We search among 13 crystals that contain fluorine for one with a minimum direct gap of 3.8 eV. A difference of 0.4 eV is allowed. Each candidate is calculated in turn with GLLB-SC in GPAW 26.7.0. The crystal structures were relaxed beforehand with PBE.

The mean atomic mass is already known for every candidate. The table lists it.

```
candidate         structure  mean atomic mass (u)
HfNF                 Pmn2_1                 70.50
CaLiAlF6              P-31c                 20.89
MgZnF4                 Cmmm                 27.61
BaHfO2F2                R3m                 64.30
AlF3                   R-3c                 20.99
CsPbF3     cubic perovskite                 79.42
PIF4                 P4/nmm                 38.98
SbF3                  Fm-3m                 44.69
PbF2                   Pnma                 81.73
Tl3BrF2               P-6m2                121.84
CdPbF4               P4/mmm                 65.93
HfSn3F10               Pmmm                 51.76
Li6BrF5                P2/m                 18.04
```

Earlier results for crystals that contain fluorine show a pattern. Those with a higher mean atomic mass mostly have a smaller minimum direct gap. We use this to choose the next candidate. The search begins with PbF2, which gives 7.4 eV. Too high. We need a higher mean atomic mass, so we take Tl3BrF2 (121.84 u). It gives 3.9 eV. With this crystal the search is complete.